The question is at which biaxial strain in its plane the film height of HfSeS (single layer) reaches 3.216 Å, within 0.004 Å. We answer it with PET-OMat-S calculations in UPET. The available runs are at 0, +0.8, +1.6 and +2.4 % only.

Starting from 0 %, we obtain 3.246 Å. The first run used an end of the available range and gave a value above the target. Only settings on one side remain, so +0.8 % is run next. It gives 3.218 Å. The result matches 3.216 Å within the tolerance, which ends the search after two runs.